Target for this series: a change in volume per atom of -3.870 % for BN (zinc blende), within 0.100 %, by adjusting the pressure. Calculations are done with PW91 in VASP. Calculations could be carried out only at the following settings: 4, 8, 12 and 16 GPa.

The first run, at 12 GPa, gave -2.984 %. The value exceeds the target, and one run alone does not indicate the direction. A second run at 8 GPa gave -2.034 %.

According to a linear estimate based on the last two runs, the target lies at about 15.7 GPa. The nearest possible setting is 16 GPa, and it gave -3.892 %. This result falls within the accepted tolerance around the target of -3.870 %. No further setting was tested.